We want the biaxial strain in the (010) plane that brings the band gap of SiGe4SnN8 (C2/m) to 1.442 eV. A deviation of up to 0.040 eV is accepted. The runs use PBE, in VASP. Calculations can be run at -1.2, 0, +1.2 and +2.4 %, and at no other setting.

A first calculation at 0 % gives 1.208 eV. The result lies below the target, and one run gives no direction. So we also run at +1.2 %, which gives 0.939 eV. Fit a straight line to the last two points. It meets the target at about −1.0 %. So the next run is at −1.2 %, the nearest setting, and gives 1.448 eV. That lies within the tolerance. The search is complete after three runs.

The following table gathers the runs just described. The order is that in which they were made.

| strain (%) | band gap (eV) |
|---|---|
| 0 | 1.208 |
| 1.2 | 0.939 |
| −1.2 | 1.448 |